**A crystal with the wanted mean nearest-neighbour distance among crystals that contain silver**

To find which of 12 crystals that contain silver reaches a mean nearest-neighbour distance of 2.7195 Å (within 0.0300 Å), I calculated candidates one after the other using PBEsol in VASP 6.6.1. The mean atomic mass was already known for every candidate, as listed below.

| candidate | structure | mean atomic mass (u) |
|---|---|---|
| Cu2Ag2Au3Sn2 | P3m1 | 130.1 |
| ZnAg7 | Pmm2 | 102.6 |
| Mn2Ag2SbAs | P4mm | 87.0 |
| Al3Cu2Ag2 | I4mm | 60.5 |
| BaAgF6 | R-3m | 44.9 |
| Cu2AgSn | Amm2 | 88.4 |
| CuAg3O2 | R-3m | 69.9 |
| AlNi2AgTe4 | I-42m | 95.3 |
| CoCu4Ag3 | Pmm2 | 79.6 |
| Cs2AlAgCl6 | Fm-3m | 61.3 |
| AgPdSnSb | P3m1 | 113.7 |
| AlAgS2 | R3m | 49.7 |

For crystals that contain silver, previous results suggest that the mean atomic mass and the mean nearest-neighbour distance mostly rise together. Candidates with a higher mean atomic mass should therefore have a larger mean nearest-neighbour distance, and I chose on that basis. Starting with AlAgS2, I got a mean nearest-neighbour distance of 2.3949 Å. The value was below the target. Going to a higher mean atomic mass meant CoCu4Ag3, at 79.6 u, which gave 2.5955 Å. A linear estimate from the last two results gives a mean atomic mass of about 98.1 u. The nearest candidate still left was AlNi2AgTe4 (95.3 u), which gave 2.5073 Å. Contrary to the rule of thumb, AlNi2AgTe4 ended up further from the target, so other things besides the mean atomic mass matter too. With the result too low, AgPdSnSb came next because of its higher mean atomic mass (113.7 u). It gave 2.7346 Å. Since this is within the tolerance, this crystal is the answer, found after four runs.